### Screening crystals that contain selenium for a specified elastic constant C12

Candidates: 12 crystals that contain selenium. Target: an elastic constant C12 of 59.4 GPa, within 1.0 GPa. Method PET-OMat-S+D3(BJ), code UPET 0.3.1, one candidate per run.

Earlier calculations give the volume per atom of each candidate:

\begin{tabular}{lrr}
\hline
candidate & structure & volume per atom (Å³) \\
\hline
Mg3HgSeS3 & P3m1 & 24.0 \\
Al2In2Se3S & P3m1 & 25.7 \\
Li2ZrSeO6 & R3 & 10.0 \\
Hg4Te3Se & P3m1 & 33.8 \\
Cd5TeSe4 & I-4m2 & 29.8 \\
CdSe & zinc blende & 28.7 \\
Ga3InSe2S2 & P3m1 & 24.2 \\
MgZn2CdSe2S2 & P3m1 & 23.2 \\
Bi5SbTe7Se2 & P3m1 & 32.2 \\
ZnCdHgSe3 & P3m1 & 26.9 \\
MgZn2SeS2 & P3m1 & 21.5 \\
K2Se & antifluorite & 36.8 \\
\hline
\end{tabular}

The choice follows a trend seen in earlier results for crystals that contain selenium: where the volume per atom is larger, the elastic constant C12 is mostly lower.

The search starts with Mg3HgSeS3, which gives 47.6 GPa.

Too low. The next choice is MgZn2SeS2, whose volume per atom is smaller at 21.5 Å³. It yields 48.0 GPa.

Since the value is below the target, a candidate with a smaller volume per atom follows: Li2ZrSeO6, at 10.0 Å³. Result: 59.5 GPa.

It matches the target of 59.4 GPa. Search complete after three runs.